### NbCu3Se2S2 (Cmm2): finding the biaxial strain in the (001) plane that gives the wanted in-plane stress

Here we look for a biaxial strain in the (001) plane that brings the in-plane stress of NbCu3Se2S2 (Cmm2) to 0.9 GPa. The tolerance is 0.1 GPa. The runs use PBE in VASP. The calculations can be done at -1, -0.5, +0.5 and +1 %. No other settings are available.

We start at +0.5 %. The result is 0.5 GPa. With the value too low, we look to what we know: more stretching needs more tensile stress. This points to +1 %, which gives 0.9 GPa. That is within the tolerance, so the search stops here.